Sought is the biaxial strain in the (100) plane at which AlInCu2O4 (Imm2) has a strain normal to the plane of -0.919 %, within 0.100 %. Calculations with SevenNet-0+D3(BJ) in SevenNet are used. Only -1, -0.5, +0.5 and +1 % are supported as settings for new runs.

The calculation at -1 % yields 1.022 %. It is known that a crystal that is stretched in a plane usually gets thinner across it. With the current value too high, +0.5 % was therefore chosen next, and -0.476 % was obtained. Linear estimation from the last two runs gives about +0.94 %. The run is made at +1 %, the closest available, with the result -0.927 %. With this, -0.919 % is matched within the tolerance after three runs, and the search is closed.